**Selection of a crystal by transverse speed of sound from crystals that contain indium**

We sought, among 13 crystals that contain indium, a crystal with a transverse speed of sound of 1.1 km/s to within 0.1 km/s. Candidates were calculated one after another with PET-OMat-S using UPET 0.3.1. Values of the mean nearest-neighbour distance from earlier calculations are collected for all candidates in the following table.

| candidate | structure | mean nearest-neighbour distance (Å) |
|---|---|---|
| InNi2Sb | P4/mmm | 2.77 |
| Al2Ga3InP6 | P-4m2 | 2.40 |
| InCuSeS | Cc | 2.40 |
| In4Sb2AsP | R3m | 2.71 |
| In8CoCuPd2 | I4/mmm | 2.72 |
| In2AgSn | P4/mmm | 3.15 |
| Al2InSb2As | P3m1 | 2.62 |
| In3AgAs2Te2 | P-4m2 | 2.73 |
| In2CdS4 | spinel | 2.60 |
| InN | zinc blende | 2.19 |
| AlIn2Sb2As | P3m1 | 2.67 |
| LiIn2Pd | Heusler | 2.87 |
| InSiCN | P3m1 | 1.91 |

For crystals that contain indium, earlier results indicate that the transverse speed of sound is mostly lower where the mean nearest-neighbour distance is larger. The search made use of this relation.

1. The calculation for In2CdS4, taken first, gives 2.2 km/s.
2. To lower the result, we selected a crystal with a larger mean nearest-neighbour distance: LiIn2Pd, at 2.87 Å. Its calculation yields 1.8 km/s.
3. As the result exceeds the target, we turned to a crystal with a larger mean nearest-neighbour distance, namely In2AgSn (3.15 Å), which yields 1.0 km/s.

As this value matches the target within the tolerance, the search ends with this crystal, after three runs in total.